Searching crystals of four elements for a chosen formation energy

We have 12 crystals of four elements and want one with a formation energy of -3.52 eV/atom, within 0.10 eV/atom. The formation energy is calculated for one candidate at a time, with LDA using GPAW 26.7.0.

Earlier calculations already give the volume per atom of each candidate, as listed in the table below.

| candidate | structure | volume per atom (Å³) |
|---|---|---|
| ScTaSn2O6 | P4/mmm | 12.722 |
| MgSnSeS | R3m | 21.551 |
| CsKMgSe2 | P-4m2 | 31.914 |
| Al6GaBP8 | P1 | 18.833 |
| CaMg2C3N6 | C2/m | 11.402 |
| NaCu2Au2P4 | P-3m1 | 18.379 |
| GaIn3As3P | Pmm2 | 25.275 |
| SrCaTi2O6 | I-42m | 11.125 |
| Sc2TiSiO7 | Cm | 11.854 |
| SiGeSe2S2 | C2 | 23.063 |
| MgZn3Cd2O6 | P3m1 | 12.554 |
| LiZnPtSn | F-43m | 15.144 |

The choice is guided by earlier results for crystals of four elements. In these, a larger volume per atom mostly comes with a higher formation energy.

Our first choice is GaIn3As3P, and its formation energy turns out to be -0.23 eV/atom. Too high. CaMg2C3N6, with a smaller volume per atom of 11.402 Å³, comes next. It yields -0.89 eV/atom. This is too high, so a crystal with a smaller volume per atom comes next: SrCaTi2O6, with 11.125 Å³. It gives -3.52 eV/atom. That is close enough to -3.52 eV/atom, and the search ends with this crystal.